We are looking for a crystal among 9 crystals that contain gallium whose minimum direct gap is 2.5 eV, to within 0.1 eV. Each candidate is calculated with PBE in VASP, one after the other. We did not relax the structures with the same method. They had been relaxed with PBEsol before these calculations.

For each candidate we already know the mean atomic mass, as shown below.

```json
[
  {"candidate": "ScGaN2", "structure": "C2/m", "mean atomic mass (u)": 35.7},
  {"candidate": "YSc2GaN4", "structure": "I-4m2", "mean atomic mass (u)": 38.1},
  {"candidate": "LiMg6GaO8", "structure": "P4/mmm", "mean atomic mass (u)": 21.9},
  {"candidate": "NbGaO4", "structure": "Cmmm", "mean atomic mass (u)": 37.8},
  {"candidate": "GaInS3", "structure": "R3c", "mean atomic mass (u)": 56.1},
  {"candidate": "AlGa4As3P2", "structure": "R3m", "mean atomic mass (u)": 59.3},
  {"candidate": "Sc2AlGa3N6", "structure": "P31m", "mean atomic mass (u)": 34.2},
  {"candidate": "ScGaP2O8", "structure": "P-4", "mean atomic mass (u)": 25.4},
  {"candidate": "Al2Ga2As3P", "structure": "Cm", "mean atomic mass (u)": 56.1}
]
```

A useful guide comes from earlier results for crystals that contain gallium: where the mean atomic mass is higher, the minimum direct gap is mostly smaller. A first run for ScGaP2O8 yields 5.0 eV. That is too high, so the next candidate should have a higher mean atomic mass. We chose GaInS3, whose mean atomic mass is 56.1 u, and it gives 0.6 eV. The result is below the target, which points to a crystal with a lower mean atomic mass. Next is YSc2GaN4 (38.1 u), giving 0.6 eV. That is too low, so the next candidate should have a lower mean atomic mass. We chose Sc2AlGa3N6, whose mean atomic mass is 34.2 u, and it gives 2.5 eV. This is within the tolerance, so this crystal is the one sought.